The question here is which of 11 crystals that contain tungsten has a formation energy of -0.199 eV/atom, within 0.040 eV/atom. We calculate the formation energy one candidate at a time, with PBEsol in GPAW 26.7.0. Each candidate's mean atomic mass is available from the outset and is listed below.

```
candidate   structure  mean atomic mass (u)
TiTaCo12W2       Amm2                    81
TiW3             R-3m                   150
ZrW2MoN4         P3m1                    76
Mn3W            Fm-3m                    87
TaW         CsCl type                   182
FeW              Cmmm                   120
Nb3Al2W3         Pmm2                   111
ZrWSi3Ge         Amm2                    72
Nb2WCN2          P3m1                    68
WMoS6            P4mm                    59
WSiO4            Pnna                    46
```

For crystals that contain tungsten, earlier calculations suggest that mean atomic mass and formation energy tend to rise together. The choice of the next candidate follows this trend. For TiW3, the first candidate, we get -0.062 eV/atom. That is too high, so we move to a crystal with a lower mean atomic mass: FeW, at 120 u. It gives 0.128 eV/atom. For FeW, the value went the wrong way despite the rule of thumb. The mean atomic mass does not tell the whole story. We need to come down, so we try Mn3W, whose mean atomic mass of 87 u is lower. The calculation gives 0.072 eV/atom. The result is above the target. Next is Nb2WCN2, whose mean atomic mass is lower at 68 u, and it comes out at -0.916 eV/atom. Drawing a straight line through the two latest results, we expect the target near a mean atomic mass of 82 u. The closest remaining candidate is TiTaCo12W2 (81 u), which gives -0.210 eV/atom. Since the value is within the tolerance, this is the crystal the search was meant to find.